### Finding the share of Pt replaced by Pd that gives Pt (fcc) the wanted density

For Pt (fcc), the aim was to find the share of Pt replaced by Pd at which the density reaches 14.92 g/cm³, to within 0.50 g/cm³. The calculations were made with EAM in LAMMPS 22 Jul 2025. The calculations can only be carried out at 0, 25, 50, 75 and 100 %, so the answer is limited to these settings.

The calculation at 0 %, the first of the series, gave 21.51 g/cm³.

With the extreme setting of the first run giving too high a result, every remaining candidate lay on a single side of it. Of these, 50 % was tried next, and the calculation returned 16.98 g/cm³.

Drawing a straight line through the last two results, one arrives at about 73 %. The closest setting available is 75 %, and it gave 14.60 g/cm³.

As this is within the tolerance, no further runs were needed. The search took three runs in total.